Which of the crystals that contain gallium has the wanted volume per atom

I want to find which of 13 crystals that contain gallium has a volume per atom of 24.5 Å³, within 0.6 Å³. I calculate the volume per atom one candidate at a time with PET-OMat-S+D3(BJ) in UPET.

The candidates and their mean atomic masses, which are already known:

| candidate | structure | mean atomic mass (u) |
|---|---|---|
| GaO | Immm | 42.9 |
| Ga2AsN | P-4m2 | 57.1 |
| Al2GaP3 | Cc | 36.1 |
| Ga2In3As5 | R3m | 85.9 |
| Al3GaIn2P2N4 | P1 | 41.5 |
| Lu2AlGaO6 | Cm | 54.3 |
| GaAlP2 | I-42d | 39.7 |
| AlGaO3 | C2/m | 28.9 |
| Al2GaN3 | I-4m2 | 27.6 |
| NaGaTe2 | I4/mcm | 87.0 |
| Al3GaCd2Se8 | C2 | 71.9 |
| GaAlN2 | I-42d | 31.2 |
| Ga3NO3 | R-3m | 38.7 |

The choice is guided by earlier results for crystals that contain gallium, where a higher mean atomic mass has mostly come with a larger volume per atom.

I start with Al2GaN3, which gives 10.8 Å³. The value falls short, so the next candidate is Al3GaCd2Se8, with the higher mean atomic mass of 71.9 u. I get 25.4 Å³. That is too high, so I take a crystal with a lower mean atomic mass: Lu2AlGaO6, with 54.3 u. It gives 11.7 Å³. To bring the value up I go to a higher mean atomic mass: Ga2AsN at 57.1 u gives 16.6 Å³. After four runs, I have not found a suitable crystal. The results and the search rule place the wanted mean atomic mass between 57.1 u and 71.9 u, and no remaining candidate lies there. Al3GaCd2Se8 came closest, with 25.4 Å³.